## Finding a crystal with a set basal-plane thermal expansion coefficient at 300 K among crystals of three elements

Which of 15 crystals of three elements has a basal-plane thermal expansion coefficient at 300 K of 8.5 ×10⁻⁶/K, within 2.0 ×10⁻⁶/K? The search answers this by calculating one candidate at a time with PET-OMAD-S in UPET 0.3.1.

The shear modulus of each candidate is known from earlier calculations. The table lists these values.

| candidate | shear modulus (GPa) |
|---|---|
| Ta2VN3 (P-6m2) | 212 |
| K4ZnP2 (R-3m) | 8 |
| NaLiSe (P4/nmm) | 21 |
| LiBiSe2 (R-3m) | 22 |
| PbClF (P4/nmm) | 20 |
| KInSe2 (I4/mcm) | 12 |
| SnPb2S3 (P-3m1) | 25 |
| MgPb2S3 (P-3m1) | 38 |
| Al2CuPt (P-6m2) | 47 |
| RbLiS (P4/nmm) | 18 |
| KNbS2 (P6_3/mmc) | 40 |
| CoPdO2 (R-3m) | 86 |
| VSiGe (I4mm) | 115 |
| ZrHf3N4 (P4/mmm) | 152 |
| SnPbTe2 (R-3m) | 22 |

Within crystals of three elements, the basal-plane thermal expansion coefficient at 300 K is mostly smaller where the shear modulus is higher. This rule from earlier results directs the search.

The search starts with KNbS2. The result is 14.6 ×10⁻⁶/K. The value is above the target. The next candidate should have a higher shear modulus. Al2CuPt has 47 GPa, and it gives 12.2 ×10⁻⁶/K. The target is lower than this. A higher shear modulus is needed. CoPdO2, with 86 GPa, yields 6.6 ×10⁻⁶/K. The tolerance is met. The search ends after three runs.